## Selecting from crystals of space group C2/m by maximum zone-centre phonon frequency without LO shift

Problem: which of 13 crystals of space group C2/m has a maximum zone-centre phonon frequency without LO shift of 379.79 cm⁻¹, within 20.00 cm⁻¹? We calculate the maximum zone-centre phonon frequency without LO shift one candidate at a time, with MACE-MPA-0 in MACE 0.3.16. Before starting, we collect the mean nearest-neighbour distance of each candidate. These results come from earlier calculations and appear in the table below.

| candidate | mean nearest-neighbour distance (Å) |
|---|---|
| Hf5Ti3N8 | 2.2083 |
| Al3Ni2Rh | 2.5076 |
| Mg4HfSnO8 | 2.0444 |
| K2LaLuS4 | 2.8672 |
| Zr7C3N4 | 2.3060 |
| Co3Ir2Si10 | 2.3247 |
| Sc4GeO8 | 1.9876 |
| CuAu5Sn6 | 2.7849 |
| KHgSe | 2.9653 |
| TiNbV2O8 | 1.9870 |
| MgMoPb2O6 | 2.0966 |
| Hf4CuAg | 2.9049 |
| HfTiZn2O6 | 1.9626 |

We can use a trend found in earlier results for crystals of space group C2/m. In these crystals, the maximum zone-centre phonon frequency without LO shift is mostly lower where the mean nearest-neighbour distance is larger. That guides our choice.

1. We start with Al3Ni2Rh. The calculation gives 349.80 cm⁻¹.
2. That value is too low. A smaller mean nearest-neighbour distance should help, so we try Co3Ir2Si10 (2.3247 Å). The result is 372.67 cm⁻¹.

The value matches the target within the tolerance. This crystal is the one sought, found after two runs.